Identifying a crystal with a target effective electron mass among crystals that contain zinc

Which of 10 crystals that contain zinc has an effective electron mass of 0.29 mₑ, within 0.01 mₑ? We calculated the effective electron mass with SCAN in VASP 6.6.1, one candidate at a time. Prior to these calculations, the geometries were relaxed with PBE. The minimum direct gap of each candidate, known from earlier calculations, is listed in the following table.

| candidate | structure | minimum direct gap (eV) |
|---|---|---|
| ZnSnO3 | R32 | 1.589 |
| Zn4TeSe3 | P-43m | 1.374 |
| Zn5CdSeS5 | P3m1 | 1.646 |
| ZnSiN2 | P3m1 | 0.940 |
| Mg6ZnSnSe8 | C2/m | 1.862 |
| MgZnTe2 | P-4m2 | 1.858 |
| Zn2Cd3HgTe6 | P3m1 | 0.395 |
| ZnSiN2 | Pna2_1 | 3.936 |
| Li2ZnSnS4 | I-4 | 2.518 |
| Mg6ZnCdSe8 | C2/m | 1.074 |

Earlier results for crystals that contain zinc show that those with a larger minimum direct gap mostly have a larger effective electron mass. This trend was used to guide the choice among the candidates. We began with Zn4TeSe3, for which the effective electron mass is 0.11 mₑ. Since the result is too low, Li2ZnSnS4, whose minimum direct gap is larger at 2.518 eV, was calculated next, giving 0.40 mₑ. Fitting a straight line to the last two points, the target corresponds to a minimum direct gap near 2.084 eV. Mg6ZnSnSe8, at 1.862 eV, is the nearest candidate left and yields 0.30 mₑ. With the tolerance met, this crystal is identified as the one sought.